### Which pressure gives BP (wurtzite) the wanted maximum zone-centre phonon frequency without LO shift

To find the pressure at which the maximum zone-centre phonon frequency without LO shift of BP (wurtzite) is 837.38 cm⁻¹, within 2.00 cm⁻¹, I ran a series of calculations with r2SCAN in the unnamed plane-wave code. I should add that I can only run the calculations at 0, 2.5, 5, 7.5 and 10 GPa and at nothing in between.

I started at 0 GPa and got 815.11 cm⁻¹.

Since the starting run sat at the extreme end of the range and its result was already too low, the search could only move the other way. I tried 2.5 GPa next and got 826.78 cm⁻¹.

The last two runs, joined by a straight line, point to about 4.8 GPa. I ran the nearest setting available, 5 GPa, which came out at 838.00 cm⁻¹.

Since this lies within the tolerance, the search was complete after three runs.

Here are all the runs I just described, in the order I made them:

```
pressure (GPa)  max. phonon at Γ, no LO shift (cm⁻¹)
0                                             815.11
2.5                                           826.78
5                                             838.00
```